The target is a volume per atom of 22.55 Å³ for MgHgS2 (P-4m2), with a tolerance of 0.07 Å³. The setting varied is the pressure. Each run uses PBEsol in GPAW. Only the settings 0, 1, 2 and 4 GPa were available for the runs.

A first calculation at 0 GPa returns 23.97 Å³. The value obtained so far is too high. Since pressure lowers the volume per atom, the search moves to 2 GPa. This run gives 23.21 Å³. A straight line through the last two runs reaches the target at about 3.7 GPa. The nearest available setting is 4 GPa. It gives 22.55 Å³. The result falls within the tolerance. In total, the search took three runs.

All runs are collected in the following table. They appear in the order in which they were carried out.

| pressure (GPa) | volume per atom (Å³) |
|---|---|
| 0 | 23.97 |
| 2 | 23.21 |
| 4 | 22.55 |